Calculations with PET-OMat-S+D3(BJ) in UPET 0.3.1 are used to establish the biaxial strain in the (0001) plane that gives Al3Ga5Se8 (P3m1) a strain normal to the plane of 0.5 %, to within 0.1 %. Calculations are available only at the settings -2, -1, +1 and +2 %.

At +1 %, a value of -0.5 % is obtained.

The current value being too low, the next setting is taken on the side indicated by the fact that a crystal that is stretched in a plane usually gets thinner across it. At -1 %, 0.4 % is found.

The tolerance is met, and no further runs are needed. In all, two runs were made.